The question addressed here is which of 9 crystals of space group R3 has a mean nearest-neighbour distance of 2.01 Å, within 0.01 Å. The mean nearest-neighbour distance is calculated with PBE in VASP, one candidate at a time.

Prior to the search, the mean atomic mass of each candidate is known. These values are given below.

\begin{tabular}{lr}
\hline
candidate & mean atomic mass (u) \\
\hline
SnC7 & 25.3 \\
SrHfFe2O6 & 47.4 \\
Mg2ZrGeO6 & 30.8 \\
ScGa3O6 & 35.0 \\
Li2WSnO6 & 41.2 \\
Pd4Se7S & 84.2 \\
WSiSnO6 & 47.4 \\
HfCd2GeO6 & 57.2 \\
YFeBi2O6 & 65.9 \\
\hline
\end{tabular}

Among crystals of space group R3, a higher mean atomic mass has mostly gone with a larger mean nearest-neighbour distance in earlier results, and the search makes use of this.

The first candidate is Li2WSnO6, whose mean nearest-neighbour distance comes out as 1.96 Å.

This is too low, so a crystal with a higher mean atomic mass is taken next: SrHfFe2O6, whose mean atomic mass is 47.4 u. It gives 2.02 Å.

This crystal is therefore the one sought, and the search ends.